**Screening crystals of space group P3m1 by minimum optical phonon frequency**

The question for this part of the work was which of 11 crystals of space group P3m1 reaches a minimum optical phonon frequency of 79.16 cm⁻¹, within 3.00 cm⁻¹. We answered it with LDA calculations in Quantum ESPRESSO 7.5, one candidate after another. As a starting point, the bulk modulus of each candidate, obtained in earlier calculations, is given in the table below.

| candidate | bulk modulus (GPa) |
|---|---|
| Ga2BP3 | 106.15 |
| BeCd2Te2Se | 50.49 |
| Al4AsP3 | 86.15 |
| AlGaPN | 123.97 |
| LiBS2 | 68.19 |
| MgZn2Se3 | 64.36 |
| Al3AsP2 | 84.92 |
| InB2N3 | 244.66 |
| Al4Sb3As | 59.89 |
| Al3GaIn2N6 | 234.74 |
| YScInN3 | 197.70 |

Within crystals of space group P3m1, earlier results show the bulk modulus and the minimum optical phonon frequency rising together for the most part, with a higher bulk modulus mostly meaning a higher minimum optical phonon frequency, and this informed the order of the search.

For AlGaPN, the first candidate, the minimum optical phonon frequency turned out to be 63.96 cm⁻¹. Since the value lay below the target, the next candidate was Al3GaIn2N6, which has a higher bulk modulus of 234.74 GPa, and its calculation returned 79.61 cm⁻¹. With this result the sought crystal had been found, and no further candidates were examined.